The aim was to find, among 11 films with (010) faces, a crystal with an ionisation energy of 3.271 eV within 0.200 eV. Calculations used BLYP in SIESTA 5.4.2, one candidate after another. Structural relaxation had been done with PBEsol before these calculations.

For each candidate, the band gap is known from earlier calculations, as shown in the following table.

```
candidate,crystal structure,film,band gap (eV)
Sc3AlN4(010),C2/m,7.7 Å,0.60
TaNO(010),P2_1/c,5.0 Å,0.73
ZrHfO4(010),Pmmn,7.1 Å,3.48
Ta2WMoN4(010),Cm,6.1 Å,0.18
Ga3SbAs2(010),Cc,7.1 Å,0.93
YTaO4(010),P2/c,10.8 Å,4.12
Sc2AlInN4(010),Cm,7.8 Å,0.49
ScAlN2(010),C2/m,6.0 Å,1.39
Na2MnCl4(010),Pbam,5.9 Å,1.75
GeSnO4(010),Cmmm,9.8 Å,0.84
ZrTiPb2O6(010),Amm2,12.0 Å,2.49
```

Among films with (010) faces, a larger band gap mostly goes with a higher ionisation energy, according to earlier results. This trend guided the search.

1. We began with GeSnO4(010), which gives 6.884 eV.
2. The value is too high. The next candidate, Ta2WMoN4(010), has a smaller band gap of 0.18 eV and gives 3.375 eV.

Ta2WMoN4(010) meets the target with 3.375 eV, after two runs.